At what pressure does the volume per atom of SiC (zinc blende) come to 10.16 Å³, give or take 0.02 Å³? This search answers the question with PET-OMAD-S calculations run in UPET 0.3.1. Runs are available at 0, 2, 4 and 8 GPa and at no other settings.

At 8 GPa, the starting point, the calculation yields 9.99 Å³. The value obtained so far is too low. Since pressure lowers the volume per atom, the next run uses 2 GPa, which gives 10.25 Å³. The linear estimate from the last two runs is about 4.1 GPa. The nearest setting we can use is 4 GPa, and it gives 10.16 Å³. With this result inside the tolerance, we stop after three runs.